The aim is to find the biaxial strain in the (0001) plane that brings the mean nearest-neighbour distance of BaAlSiH (P3m1) to 2.1622 Å within 0.0010 Å, using PBE calculations performed in VASP. The available runs are restricted to the settings -1, -0.5, 0, +0.5 and +1 %.

The initial run is made at 0 % and gives 2.1515 Å.

It is known that stretching a crystal usually moves its atoms apart. With the present value too low, the appropriate next setting is +1 %, and it gives 2.1618 Å.

With this result the target of 2.1622 Å is met within the tolerance, and the search ends.